Matching a target maximum zone-centre phonon frequency without LO shift within a set of crystals that contain tin

In this example we have 11 crystals that contain tin and want to find one whose maximum zone-centre phonon frequency without LO shift is 113.5 cm⁻¹, within 20.0 cm⁻¹. The maximum zone-centre phonon frequency without LO shift is calculated for one candidate at a time, using MACE-MPA-0 in MACE.

The table below lists the bulk modulus of all candidates, taken from calculations done earlier.

| candidate | structure | bulk modulus (GPa) |
|---|---|---|
| AuPdSn2 | P-31m | 81.6 |
| Fe2SnPb | P-6m2 | 95.4 |
| Zr2AuIrSn2 | R3m | 112.6 |
| Ca2TiSnO6 | P4/mmm | 169.1 |
| ZrHf2SnO8 | R3m | 239.5 |
| Zr10AlSnPb6 | P-31m | 108.0 |
| Sr2SnPbO6 | Fm-3m | 129.2 |
| Ge4SnSe5 | R-3m | 58.9 |
| Sn5Sb | Cm | 47.0 |
| V3Mn3Sn2 | Pm | 96.7 |
| Si3GeSn2 | I-4m2 | 68.2 |

For crystals that contain tin, earlier results suggest that a higher bulk modulus usually goes together with a higher maximum zone-centre phonon frequency without LO shift. This gives us a useful hint about which candidate to try next.

To get started, we calculate Ca2TiSnO6 and obtain 792.3 cm⁻¹. The result is too high. Following our rule, we turn to Sn5Sb, which has a lower bulk modulus of 47.0 GPa, and obtain 113.8 cm⁻¹. So this is the crystal we were looking for, with a result close enough to 113.5 cm⁻¹. The search took two runs.